Selecting by shear modulus among crystals that contain sodium

Among 12 crystals that contain sodium, I wanted to find one with a shear modulus of 26.23 GPa, allowing 0.90 GPa. Rather than calculating all of them, I computed the shear modulus with PET-OMat-S in UPET for one candidate after another. From earlier calculations, the volume per atom of each candidate is already known. I list these values in the following table.

| candidate | volume per atom (Å³) |
|---|---|
| Ba2NaLiBi2 (P-62m) | 36.301 |
| Na3LiBrCl3 (R3m) | 29.103 |
| NaZrS2 (R3m) | 20.290 |
| Na2BiSbTe4 (C2/m) | 33.057 |
| NaZnAs (P4/nmm) | 20.951 |
| Na6BiP (P-6m2) | 27.823 |
| Na2LiBi3S6 (C2/m) | 23.590 |
| Na2Re2AsP (P4mm) | 19.028 |
| NaLiCl2 (P4/mmm) | 20.401 |
| NaIn3 (Fm-3m) | 26.818 |
| Na4Co4As3P (Pmm2) | 17.362 |
| Na6InAuS4 (R-3) | 25.690 |

Among crystals that contain sodium, a larger volume per atom has mostly gone together with a lower shear modulus in earlier results, and I let this guide my choice.

The first candidate is Na3LiBrCl3, with a shear modulus of 4.15 GPa. As the value is too low, I went on to Na4Co4As3P, whose volume per atom of 17.362 Å³ is smaller. The calculation gives 25.73 GPa. Na4Co4As3P meets the target of 26.23 GPa with 25.73 GPa, after two runs.